We sought which of 10 films with (010) faces has an ionisation energy of 6.11 eV, within 0.07 eV, calculating the ionisation energy one candidate at a time with TPSS in VASP. All calculations were carried out on structures that had been relaxed beforehand using r2SCAN.

Earlier calculations provide the band gap for every candidate, as summarized below.

<table>
<tr><th>candidate</th><th>crystal structure</th><th>film</th><th>band gap (eV)</th></tr>
<tr><td>CaLiN(010)</td><td>Pnma</td><td>3.6 Å</td><td>0.3</td></tr>
<tr><td>Li5AlO4(010)</td><td>Pmmn</td><td>9.6 Å</td><td>3.4</td></tr>
<tr><td>MgZn2Se3(010)</td><td>Imm2</td><td>6.1 Å</td><td>2.4</td></tr>
<tr><td>Cd3SeS2(010)</td><td>Imm2</td><td>18.8 Å</td><td>1.3</td></tr>
<tr><td>Pb5Se2S3(010)</td><td>Immm</td><td>12.2 Å</td><td>1.3</td></tr>
<tr><td>RbK2Cl3(010)</td><td>Immm</td><td>6.4 Å</td><td>5.2</td></tr>
<tr><td>Sn3Te2Se(010)</td><td>C2/m</td><td>13.1 Å</td><td>0.6</td></tr>
<tr><td>CdSb(010)</td><td>Pbca</td><td>8.3 Å</td><td>0.7</td></tr>
<tr><td>Al2InSb3(010)</td><td>Imm2</td><td>20.0 Å</td><td>0.6</td></tr>
<tr><td>In3SbAsP(010)</td><td>Imm2</td><td>8.9 Å</td><td>0.7</td></tr>
</table>

Earlier results for films with (010) faces show that those with a larger band gap mostly have a higher ionisation energy. This guides the choice among the candidates. A first calculation for CaLiN(010) gives 2.28 eV. With the result below the target, we turned to RbK2Cl3(010), whose band gap of 5.2 eV is larger, and found 6.15 eV. This matches the target of 6.11 eV within the tolerance, so this crystal is the one in question.